Calculations with PBEsol in SIESTA 5.4.2 are used to find the biaxial strain in the (111) plane at which the density of Ta (bcc) equals 17.093 g/cm³ within 0.010 g/cm³. Only the settings -0.5, 0, +0.5 and +1 % are available for calculation, and no values in between can be run.

At 0 %, the first calculation gives 17.007 g/cm³. It is known that stretching a crystal usually lowers its density. Because the current value is too low, the next run used -0.5 % and obtained 17.088 g/cm³. Since the result is within the tolerance, the search ends.